Which of 11 crystals of space group C2/m reaches a band gap of 2.30 eV, within 0.10 eV? To answer this, the band gap is calculated with r2SCAN+rVV10 in the unnamed code, one candidate after another.

The mean atomic mass of each candidate is already known and is listed in the table below.

| candidate | mean atomic mass (u) |
|---|---|
| ZrPtS4 | 69 |
| Bi4Sb2Te8S | 142 |
| Ga3SeS2 | 59 |
| Ba2LaNbO6 | 60 |
| Ti3TaMn4 | 68 |
| As4Te3S3 | 78 |
| Lu2Si2O7 | 47 |
| V2Mn2O7 | 29 |
| VCl2 | 41 |
| TaPtSe2S2 | 100 |
| HfSn3O8 | 55 |

Earlier results for crystals of space group C2/m show that those with a higher mean atomic mass mostly have a smaller band gap, and this trend guides the choice of candidates.

1. The search begins with As4Te3S3, whose band gap comes out as 0.00 eV.
2. Since this is too low, a crystal with a lower mean atomic mass is taken next: VCl2, with a mean atomic mass of 41 u, which gives 2.33 eV.

This is accordingly the crystal that the search set out to find.